## Crystals of space group I-4 that contain tellurium screened for a target band gap

We search 11 crystals of space group I-4 that contain tellurium for a band gap of 1.832 eV, within 0.050 eV. Each candidate needs its own calculation. These use HSE06@PBE in GPAW. These calculations start from structures relaxed with PBEsol. Each candidate comes with a known mean atomic mass. Here are the values.

| candidate | mean atomic mass (u) |
|---|---|
| AlInCdTe4 | 109.2 |
| LiLaTe2O8 | 44.1 |
| Cd4HgTe5 | 128.8 |
| ZnGa2Te4 | 102.2 |
| Al2CdTe4 | 96.7 |
| AlInHgTe4 | 121.8 |
| Li2AlGaTe4 | 77.6 |
| MgZnCd2Te4 | 103.1 |
| LiGa2AgTe4 | 95.6 |
| ZnAl2Te4 | 90.0 |
| In2HgTe4 | 134.4 |

Earlier results for crystals of space group I-4 that contain tellurium show a trend. Those with a higher mean atomic mass mostly have a smaller band gap. We use this to choose the next candidate.

We start with MgZnCd2Te4. The result is 2.041 eV.

The last result is too high. We therefore try AlInCdTe4, whose mean atomic mass of 109.2 u is higher. This gives 1.864 eV.

The result is close enough to the target. This crystal is the answer.